Calculations with PBE, performed in GPAW 26.7.0, are used to locate the share of P replaced by As at which AlP (wurtzite) has a density of 3.39 g/cm³, within 0.06 g/cm³. Calculations are available only at the following settings: 0, 33.3, 66.7, 83.3 and 100 %.

The search begins at 100 %, where the result is 3.59 g/cm³. With the extreme setting of the first run giving too high a result, every remaining candidate lay on a single side of it. Of these, 66.7 % was tried next, and the calculation returned 3.20 g/cm³.

A straight line through the previous two results meets the target at approximately 83 %. Running at the nearest available setting, 83.3 %, gives 3.40 g/cm³. The result falls within the tolerance, which concludes the search.

For reference, all of the runs discussed so far are collected in the following table, in the sequence in which they were made.

| share replaced (%) | density (g/cm³) |
|---|---|
| 100 | 3.59 |
| 66.7 | 3.20 |
| 83.3 | 3.40 |